Search among crystals that contain cadmium for a target volume per atom

The aim is to find, among 11 crystals that contain cadmium, one with a volume per atom of 29.4 Å³, within 0.8 Å³. Candidates are calculated one by one with PBEsol in GPAW 26.7.0. Each candidate's mean atomic mass is available in advance, as listed here.

| candidate | mean atomic mass (u) |
|---|---|
| Cd6AsP3 (R-3m) | 84 |
| MnCdTe2 (Pmmm) | 106 |
| Mn2CdSi (P4/mmm) | 63 |
| Cd2PbTe3 (P3m1) | 136 |
| Cs2MgCdBr6 (P-6m2) | 88 |
| CdCS3 (R-3c) | 44 |
| AlCd (R-3m) | 70 |
| NaGa2CdPd (P4/nmm) | 76 |
| Cd2NF (R-3m) | 64 |
| Al3CdPd2 (Fmm2) | 68 |
| ZnCd2Sn3O6 (Cm) | 62 |

Earlier results for crystals that contain cadmium show that those with a higher mean atomic mass mostly have a larger volume per atom. This guides the choice.

The search starts with Al3CdPd2, which gives 16.7 Å³.

Since the value is below the target, a candidate with a higher mean atomic mass follows: MnCdTe2, at 106 u. Result: 24.9 Å³.

From the last two points, a linear estimate points to a mean atomic mass of roughly 127 u. Cd2PbTe3, with 136 u, is the nearest candidate left. Its result is 37.5 Å³.

The search stops here with no match. For the mean atomic mass, the results so far and the search rule give a range of 106 u to 136 u, which contains no untried candidate. In total, three runs were made, and the closest was MnCdTe2 with 24.9 Å³.